Question: at which share of Si replaced by C does the density of Si (I4/mmm) reach 2.259 g/cm³, within 0.060 g/cm³? Calculations with LDA in VASP answer it. Settings are limited to 0, 25, 50, 75 and 100 %.

The search starts at 75 %, which gives 3.230 g/cm³. That is too high, and one run does not show which way to go, so a second run follows at 50 %: 2.997 g/cm³. The step helped but was too small, so 25 % is tried next and gives 2.651 g/cm³. The last step moved toward the target but fell short, so the next run is at 0 %, further on. It gives 2.228 g/cm³. The target, 2.259 g/cm³, is reached within tolerance, so the search ends here after four runs.